Question: which of the 10 crystals of three elements has a maximum zone-centre phonon frequency without LO shift of 224.4 cm⁻¹, within 20.0 cm⁻¹? The maximum zone-centre phonon frequency without LO shift is calculated with SevenNet-l3i5 in SevenNet, one candidate at a time. Candidates and their known mean atomic mass:

\begin{tabular}{lrr}
\hline
candidate & structure & mean atomic mass (u) \\
\hline
Sr2Cd5Co5 & P-6m2 & 86.0 \\
Gd2BiN & P4/nmm & 134.4 \\
YInN2 & I4\_1/amd & 57.9 \\
YScO3 & R32 & 36.4 \\
MgSnBi2 & R3m & 140.2 \\
LiTa3O8 & Pmmn & 56.5 \\
CdCuO2 & R3m & 52.0 \\
SrCd2P2 & P-3m1 & 74.9 \\
AlInP2 & R3m & 50.9 \\
Li2Sn2O5 & Ccc2 & 36.8 \\
\hline
\end{tabular}

Trend for crystals of three elements from earlier results: higher mean atomic mass, mostly lower maximum zone-centre phonon frequency without LO shift. The candidates are chosen accordingly.

First, Sr2Cd5Co5. Result: 315.0 cm⁻¹. The result exceeds the target. Next: Gd2BiN, whose mean atomic mass is higher (134.4 u). Result: 484.0 cm⁻¹. The result for Gd2BiN moved away from the target, against the rule of thumb. So mean atomic mass is not all that counts. The search continues. Since the last result is too high, the next candidate has a higher mean atomic mass: MgSnBi2, at 140.2 u, giving 210.0 cm⁻¹. The result matches the target 224.4 cm⁻¹, so this is the crystal looked for. The search stops after three runs.